Search for a bulk modulus target among crystals that contain calcium

Problem: which of 9 crystals that contain calcium has a bulk modulus of 80.5 GPa within 2.0 GPa? The bulk modulus is calculated one candidate at a time with PET-OMAD-S in UPET.

The volume per atom of each candidate is known from earlier calculations and is listed below.

\begin{tabular}{lrr}
\hline
candidate & structure & volume per atom (Å³) \\
\hline
CaTiO3 & cubic perovskite & 11.32 \\
Ca4SeO3 & Pm-3m & 17.08 \\
Ca2GaSb & Amm2 & 26.94 \\
BaCa3S4 & Pm-3m & 25.32 \\
Ca2CdSb & Amm2 & 28.81 \\
Ca2BrN & R-3m & 19.77 \\
CaAuBi & half-Heusler & 26.68 \\
CaZn2Ge2 & P4/nmm & 18.72 \\
Sr3Ca4La & Im-3m & 43.08 \\
\hline
\end{tabular}

Rule from earlier results, limited to crystals that contain calcium: a larger volume per atom mostly goes with a lower bulk modulus. This rule guides the choice.

Calculation begins with CaZn2Ge2, which gives 66.9 GPa. Too low. Next: Ca4SeO3, with a smaller volume per atom (17.08 Å³). Result: 80.8 GPa. This crystal is the one sought, and the search ends after two runs.